Among 14 films that contain bromine, we look for one whose electron affinity equals 3.952 eV to within 0.100 eV. The electron affinity is calculated with HSE06@PBE in GPAW, one candidate after another. The crystal structures used here had been relaxed beforehand with PBE.

The following table summarises the band gap for all candidates, as obtained in earlier calculations.

| candidate | crystal structure | film | band gap (eV) |
|---|---|---|---|
| CsPbBr3(100) | I4/mcm | 8.3 Å | 3.4 |
| Na2BrF(110) | P4/mmm | 5.6 Å | 6.2 |
| Sr2IBrCl2(11-20) | R3m | 7.2 Å | 4.7 |
| NaBr(001) | rock salt | 15.1 Å | 5.3 |
| Cs2SnI4Br2(101) | I4/mmm | 13.6 Å | 1.4 |
| RbAuBr3(010) | C2/m | 11.2 Å | 1.6 |
| BiSb2I2Br(100) | P2_1 | 8.7 Å | 1.8 |
| AgBr(001) | rock salt | 11.7 Å | 2.2 |
| CsCdBr3(10-10) | P6_3/mmc | 20.5 Å | 4.1 |
| CsLiBr2(100) | P4/nmm | 10.5 Å | 5.4 |
| Mg2PBr(11-20) | R3m | 8.5 Å | 1.9 |
| Cs2PtBr4F2(110) | – | 8 Å, F at the surface | 2.9 |
| SrBr2(100) | Pnma | 17.3 Å | 5.5 |
| WSBr(001) | F-43m | 10.1 Å | 1.5 |

For films that contain bromine, earlier results suggest that the band gap and the electron affinity tend to move in opposite directions: a larger band gap mostly comes with a smaller electron affinity. This helps us choose among the candidates.

The search opens with AgBr(001), whose calculated electron affinity is 4.295 eV. As the last result is too high, we pick Cs2PtBr4F2(110), whose band gap of 2.9 eV is larger, and find 3.899 eV. Since this is within the tolerance of the target, this crystal is the one we were looking for.